## Determination of the pressure at which H4C4NO (C2/c) attains a specified density

The aim is a density of 1.74 g/cm³ (tolerance 0.01 g/cm³) for H4C4NO (C2/c), to be reached by adjusting the pressure. All runs are carried out with VASP 6.6.1 at the r2SCAN+D4 level. Only the settings 0, 1.5, 3 and 4.5 GPa can be used for runs.

Starting at 0 GPa, the calculation yields 1.54 g/cm³. A value that is too low has been obtained up to this point. Given that pressure raises the density, the next run is made at 3 GPa. The result is 1.75 g/cm³. The run at 3 GPa gives 1.75 g/cm³, which satisfies the target. In all, two runs were required. From interpolation between the runs, about 2.86 GPa is estimated for exactly 1.74 g/cm³.